To find out at which share of Ga replaced by Al the density of states near the Fermi level of Ga2PN (P4/mmm) equals 0.256 states/eV per atom to within 0.010 states/eV per atom, a series of GAM calculations was run in VASP 6.6.1. Only the settings 0, 25, 50, 75 and 100 % were available for the runs.

The first run, at 25 %, gives 0.357 states/eV per atom.
This value is higher than the target, and to find out which way to go a second run was made at 50 %, which gives 0.323 states/eV per atom.
The last two runs give a straight line that meets the target at roughly 99 %, and the run at the closest available setting, 100 %, gives 0.181 states/eV per atom.
From a linear estimate based on the last two runs, the target should be reached at about 74 %. Running at the nearest available setting, 75 %, gives 0.262 states/eV per atom.
Since this result lies within the tolerance, the search was complete after four runs.